This section determines the strain along [0001] under uniaxial stress at which the mean nearest-neighbour distance of Si3Ge3N8 (R3) reaches 1.7775 Å, within 0.0005 Å. The question is answered by calculations with PBEsol in GPAW 26.7.0. For this purpose, computations are limited to the values 0, +1.5, +3 and +4.5 %.

At +1.5 %, the first run produces a value of 1.7741 Å. The result so far is too low. The relation that stretching a crystal usually moves its atoms apart determines the side on which the search continues, and the calculation at +4.5 % yields 1.7805 Å. A straight line through the last two runs reaches the target at about +3.1 %. The nearest available setting is +3 %, which gives 1.7773 Å. The value falls within the accepted tolerance, which brings the search to an end after three runs.

The runs described above are listed in the following table in the order in which they were carried out.

<table>
<tr><th>strain (%)</th><th>mean nearest-neighbour distance (Å)</th></tr>
<tr><td>1.5</td><td>1.7741</td></tr>
<tr><td>4.5</td><td>1.7805</td></tr>
<tr><td>3</td><td>1.7773</td></tr>
</table>